We seek the strain along [010] under uniaxial stress at which WMoC2 (Pmm2) has a density of 12.15 g/cm³, within 0.01 g/cm³. The answer comes from r2SCAN calculations in VASP. We can compute results at -1.6, -0.8, 0, +0.8 and +1.6 %, and at no other setting.

We start at 0 %. The result is 12.10 g/cm³.
The value so far is too low. It is known that stretching a crystal usually lowers its density. The next run therefore used -0.8 % and gave 12.15 g/cm³.
The result lies within the tolerance. No further runs are needed.